Among 13 crystals of three elements, a crystal with a formation energy of -0.8567 eV/atom ± 0.1000 eV/atom is sought. Candidates are calculated one by one with r2SCAN in VASP. Candidates and their known mean atomic mass:

```
candidate          mean atomic mass (u)
Pd2SiGe (P2_1)                    78.39
LiCdSb (P6_3mc)                   80.37
In6As5P (Cm)                      91.21
Ba3SnO4 (Amm2)                    74.34
NaTaO3 (Amm2)                     50.39
HfTi3N2 (Amm2)                    58.35
Mg2AuSn (F-43m)                   91.07
TlSiP (R3m)                       87.81
Zn5Se2S3 (R3m)                    58.10
GaIn3N4 (Pm)                      58.78
ZrMoN2 (P6_3/mmc)                 53.80
CoNi3Si8 (Pm-3m)                  38.31
SrSi6N8 (Imm2)                    24.55
```

Earlier results for crystals of three elements show that those with a higher mean atomic mass mostly have a higher formation energy. This guides the choice of candidates. The search begins with TlSiP, for which the calculated formation energy is 0.1590 eV/atom. Since the result exceeds the target, the search turns to GaIn3N4, whose mean atomic mass is lower, at 58.78 u. Its result is -0.2258 eV/atom. Too high. Moving to a lower mean atomic mass, NaTaO3 (50.39 u) is calculated next and gives -2.9050 eV/atom. By a linear estimate, the target corresponds to a mean atomic mass of roughly 56.80 u. Of those left, Zn5Se2S3, at 58.10 u, is the closest and yields -0.9155 eV/atom. With a deviation from -0.8567 eV/atom inside the tolerance, this crystal is the one sought.